Search over 11 crystals that contain silicon for a longitudinal speed of sound of 11.8 km/s, within 0.2 km/s. One SevenNet-0 calculation per candidate, run in SevenNet 0.13.0.

Candidates with their known mean atomic mass:

```
candidate	mean atomic mass (u)
HfSiGeSnO8 (I-4m2)	44
WSiGe (I4mm)	95
Sc2AlGaSiO8 (Cm)	26
PtIrSiGe (Pm)	122
Pt2Ru2Si3Ge (Pm)	94
NiPtSiGe (Pmn2_1)	89
VWSiN (Pmm2)	69
SiO2 (rutile)	20
CoSiGe (half-Heusler)	53
CoPdSi (Pm)	64
Ba3SiS (Pm-3m)	94
```

Among crystals that contain silicon, a higher mean atomic mass has mostly gone with a lower longitudinal speed of sound in earlier results. The search uses this to pick candidates. The search starts at HfSiGeSnO8, which gives a longitudinal speed of sound of 6.9 km/s. To bring the value up, SiO2 is chosen for its lower mean atomic mass (20 u). Result: 11.9 km/s. This crystal is the one that was looked for, and the search ends.